## The ionisation energy of films with (11-20) faces and a search for a chosen value

The task is to pick, from 8 films with (11-20) faces, one with an ionisation energy of 5.74 eV, allowing 0.02 eV either way. The ionisation energy of each candidate is calculated with PBEsol in VASP 6.6.1, one at a time.

For each candidate, the band gap is known from previous calculations. These values are collected here.

```
candidate          crystal structure    film  band gap (eV)
Al3In2AsP4(11-20)                R3m   8.0 Å            1.3
Li2NbSbO6(11-20)                 R-3   7.7 Å            2.1
GaAlP2(11-20)                    R3m   9.6 Å            0.9
CdHgS2(11-20)                    R3m   4.1 Å            1.6
Al3In2P5(11-20)                  R3m   4.0 Å            2.0
Mg2PCl(11-20)                  P-6m2  13.4 Å            1.4
Zn3HgS4(11-20)                  P3m1   9.6 Å            1.7
Al2PN(11-20)                     R3m   3.5 Å            2.7
```

For films with (11-20) faces, earlier results show that the band gap and the ionisation energy mostly rise together, so that a larger band gap goes with a higher ionisation energy. We used this trend to pick the next candidate.

Our first choice is Zn3HgS4(11-20), with a calculated ionisation energy of 5.80 eV. The result is above the target. Following the rule of thumb, we turn to a smaller band gap and try CdHgS2(11-20) (1.6 eV), which gives 5.73 eV. This crystal is therefore the one we set out to find, with 5.74 eV as the target, and no further candidates needed checking.